Our task is to find the biaxial strain in the (0001) plane that brings the mean nearest-neighbour distance of TaSi2C3 (P3m1) to 1.9367 Å, within 0.0008 Å. Each trial is a calculation with r2SCAN, run in the unnamed code. The choice is restricted. Runs are possible at -2.4, -1.6, -0.8 and 0 %, and not at values in between.

The search begins at -1.6 %, and this run gives 1.9283 Å. Here the result is too low. Since stretching a crystal usually moves its atoms apart, we can tell where to look rather than guess. The next run uses 0 %, and it yields 1.9367 Å. This is within the tolerance of the target, so the search ends after two runs.